Candidates: 13 crystals of space group I-4. Wanted: an elastic constant C13 of 71.78 GPa, tolerance 4.00 GPa. The elastic constant C13 is computed candidate by candidate with SevenNet-0 in SevenNet.

The following table gives the volume per atom of each candidate. All values come from earlier calculations.

| candidate | volume per atom (Å³) |
|---|---|
| Si9C | 18.055 |
| Al4GaP5 | 20.869 |
| Mg2SiSnN4 | 12.557 |
| WPb2TeO8 | 15.803 |
| Mg2SiSnSb4 | 33.617 |
| Ti2SiGeO8 | 9.449 |
| Ga2CuAgSe4 | 24.181 |
| SiGeO4 | 16.055 |
| MgAlGaSe4 | 26.127 |
| YTaSiGeO8 | 10.626 |
| Mg2SiSnAs4 | 26.303 |
| Mg2SiSnP4 | 23.397 |
| YTaGe2O8 | 10.942 |

Earlier results for crystals of space group I-4 show a trend. Those with a larger volume per atom mostly have a lower elastic constant C13. This guides the choice of the next candidate.

Starting candidate: YTaSiGeO8, with 112.50 GPa.

That is too high. Next comes a crystal with a larger volume per atom: Si9C, at 18.055 Å³. It gives 72.01 GPa.

The target was 71.78 GPa. This crystal meets it. No further candidates are needed.